On the pressure required for a specified mean nearest-neighbour distance in Ti6AlSiC4 (P-6m2)

At which pressure does the mean nearest-neighbour distance of Ti6AlSiC4 (P-6m2) come to 2.193 Å, within a tolerance of 0.001 Å? Calculations with PBE, carried out in VASP, are used to answer this. Runs were possible at 0, 2, 4 and 8 GPa only, and the discussion below is confined to these settings.

The first calculation, at 0 GPa, gives 2.221 Å. At 2 GPa, the calculation gives 2.214 Å. This setting was selected because the preceding value was too high and because pressure usually brings the atoms closer together. Linear estimation from the two latest runs suggests a setting of about 8.0 GPa. The nearest available choice, 8 GPa, is calculated next and yields 2.193 Å. This lies within the tolerance, and the search therefore ends after three runs.